At what strain along [11-20] under uniaxial stress does the volume per atom of SiGe (R-3m) reach 21.715 Å³, to within 0.030 Å³? We answer this with calculations using PBEsol in VASP. We can carry out runs at -2, -1, 0, +1 and +2 % and at no other settings.

We begin at 0 % and obtain 21.482 Å³. So far the value is too low. Physics gives a clear hint here: stretching a crystal usually gives it more volume. Following that hint, we move to +2 % and obtain 21.727 Å³. That is close enough to the target of 21.715 Å³, so we stop.